The task is to find the pressure at which B5As3N2 (Imm2) has a lattice parameter b of 15.0661 Å, within 0.0200 Å, using GFN1-xTB calculations in tblite. The calculations can only be run at a fixed set of settings: 0, 4, 8, 12 and 16 GPa.

The first run, at 0 GPa, gives 15.1500 Å.
The result so far is too high, and physics points the way: pressure usually shortens the lattice parameters. Moving accordingly to 4 GPa gives 15.0639 Å.
That meets the target within the tolerance, so no further runs are needed.